The question here is which of 13 crystals of space group R-3m has a mean nearest-neighbour distance of 2.57 Å, within 0.04 Å, with the mean nearest-neighbour distance calculated for one candidate at a time at the MS2 level in VASP.

The following table records the mean atomic mass, already known for every candidate.

| candidate | mean atomic mass (u) |
|---|---|
| FePd | 81 |
| AgBiTe2 | 143 |
| Ta2WB6 | 68 |
| CuBiCl4 | 69 |
| Hf2CN | 96 |
| CuBiF4 | 58 |
| CaCN2 | 20 |
| FeNi | 57 |
| Ti5C2N3 | 31 |
| SiGe | 50 |
| CsLuS2 | 93 |
| CuBiBr4 | 99 |
| AgRu | 104 |

The choice of candidates was guided by earlier results for crystals of space group R-3m, in which a higher mean atomic mass is mostly accompanied by a larger mean nearest-neighbour distance.

1. The first candidate is Ti5C2N3, whose mean nearest-neighbour distance comes out as 2.13 Å.
2. Since the target is undershot, the next candidate is Ta2WB6, whose mean atomic mass is higher at 68 u, and it returns 1.95 Å.
3. The value for Ta2WB6 departs from the target rather than approaching it, a reminder that the mean atomic mass is not the only factor involved. Because the last value is too low, AgRu is chosen next for its higher mean atomic mass of 104 u, yielding 2.71 Å.
4. Drawing a straight line through the two most recent results places the target at a mean atomic mass of roughly 97 u, which leads to Hf2CN (96 u) and a result of 2.27 Å.
5. A straight line through the last two results puts the target at a mean atomic mass of about 101 u. Of the remaining candidates, CuBiBr4 comes nearest with 99 u, and it gives 2.54 Å.

As this result meets the target within the tolerance, this crystal is the one being looked for, and the search was complete after five runs.